Calculations with r2SCAN, done in the unnamed plane-wave code, are used to find the pressure at which the volume per atom of ZnSe (zinc blende) comes to 22.49 Å³, within a tolerance of 0.03 Å³. For reference, the available settings are 0, 0.5, 1 and 2 GPa, and no others.

We begin at 2 GPa, which gives 22.09 Å³.

It is known that pressure lowers the volume per atom. With the current value too low, the next setting to try is 1 GPa, which yields 22.40 Å³.

The last two points define a straight line that meets the target at about 0.71 GPa. At 0.5 GPa, the closest available setting, the value is 22.56 Å³.

No setting meets the target of 22.49 Å³. The neighbouring settings 0.5 GPa and 1 GPa give results on either side of it, and both fall outside the tolerance. Of these, 0.5 GPa comes closest at 22.56 Å³. Interpolating linearly, the target would be reached at about 0.72 GPa.